Calculations with r2SCAN in the unnamed code were used to determine at which pressure the maximum zone-centre phonon frequency without LO shift of Ga (Cmce) comes to 239.9 cm⁻¹, within 4.0 cm⁻¹. Runs are available at 0, 5, 10 and 20 GPa and at no other settings, which means the setting in question can only be one of these.

A first calculation at 5 GPa yields 267.2 cm⁻¹. Being too high, this value calls for a second run to settle the direction, made at 20 GPa and giving 321.2 cm⁻¹. A linear estimate from the last two results places the target near −2.6 GPa. The closest setting available is 0 GPa, where the value is 240.4 cm⁻¹. The result is within the tolerance of the target, which concludes the search.